Here we search 13 crystals of space group Cm for a formation energy of -0.2542 eV/atom. The tolerance is 0.0400 eV/atom. We calculate one candidate after the other with PBE+D3(BJ) in the unnamed plane-wave code.

Earlier calculations give the volume per atom of each candidate. Here they are.

| candidate | volume per atom (Å³) |
|---|---|
| TiSn3SeS7 | 22.120 |
| Ta2PtP3F3 | 16.060 |
| NbWS4 | 17.810 |
| AlGa2In3Se3S3 | 25.203 |
| In6Te2SeS3 | 29.749 |
| ZrHf3Se3S5 | 22.780 |
| NbWSe4 | 20.241 |
| In2SbBr | 32.893 |
| ZrHfTaSe6 | 22.983 |
| Ga3Ag3TeSe5 | 24.446 |
| Be2I3Br | 31.968 |
| NbMoS4 | 17.671 |
| ReMo4S10 | 17.043 |

Earlier results for crystals of space group Cm show that those with a larger volume per atom mostly have a higher formation energy. We use this to guide the choice.

Our first calculation is for In6Te2SeS3. It gives -0.4419 eV/atom.

We are below the target. So we look for a larger volume per atom. In2SbBr, at 32.893 Å³, gives -0.2440 eV/atom.

The search is over after two runs: this crystal is the one we were looking for.